**Locating a given formation energy among crystals that contain aluminium**

Calculations with revPBE in SIESTA are used to find, among 9 crystals that contain aluminium, one whose formation energy equals -0.53 eV/atom within 0.09 eV/atom. One candidate is calculated at a time.

Earlier calculations give the following values of volume per atom for the candidates.

```
candidate             volume per atom (Å³)
Y3AlN4 (P-43m)                      16.454
Al2Au (antifluorite)                18.982
La2YAlO6 (Amm2)                     14.781
Li2ScAlO4 (P-3m1)                   11.700
ScAlN2 (P3m1)                       12.755
AlIn3N4 (P-43m)                     14.949
Al2Mo (I4/mmm)                      15.591
AlGa3O6 (R3)                         9.994
AlNi (CsCl type)                    12.322
```

The search draws on a tendency seen in earlier results for crystals that contain aluminium, where those with a larger volume per atom mostly also have a higher formation energy.

The first calculation, for La2YAlO6, yields -3.22 eV/atom.

Too low, so the search moves to a larger volume per atom. Y3AlN4, with 16.454 Å³, gives -1.36 eV/atom.

Since the result is below target, Al2Au is chosen for its larger volume per atom of 18.982 Å³. It gives -0.38 eV/atom.

After three runs, the search is complete and has not found the wanted crystal. The interval from 16.454 Å³ to 18.982 Å³ is where its volume per atom is expected to lie, judging by the results so far and the search rule, yet no remaining candidate falls inside it. The value closest to the aim of -0.53 eV/atom was -0.38 eV/atom, obtained for Al2Au.